Among 12 crystals that contain hafnium, we search for one with a formation energy of −0.44 eV/atom within 0.10 eV/atom. Candidates are computed one by one using r2SCAN in the unnamed code.

Previously calculated values of the mean nearest-neighbour distance for all candidates are collected in the table that follows.

| candidate | structure | mean nearest-neighbour distance (Å) |
|---|---|---|
| HfNb3N4 | P-6m2 | 2.213 |
| Hf2Co | I4/mcm | 2.676 |
| HfSn3O8 | P-4m2 | 2.026 |
| CsLaZrHfO6 | Cm | 2.211 |
| LaHfNO2 | Pmma | 2.152 |
| Zr2HfCN2 | I4/mmm | 2.289 |
| Zr2HfTi2NbN6 | Amm2 | 2.161 |
| HfGeO4 | I4_1/amd | 1.804 |
| HfAgS2 | R3m | 2.618 |
| HfTiSi2 | Cmmm | 2.635 |
| Mg2HfGeO6 | R3 | 1.953 |
| BaSrZrHfO6 | P4/nmm | 2.249 |

Earlier results for crystals that contain hafnium indicate that those with a larger mean nearest-neighbour distance mostly have a higher formation energy, which is used to guide the search.

We begin with Zr2HfCN2, obtaining −1.71 eV/atom. Next is HfTiSi2, whose mean nearest-neighbour distance of 2.635 Å is larger. Its result is −0.46 eV/atom. This identifies the crystal sought, which concludes the search.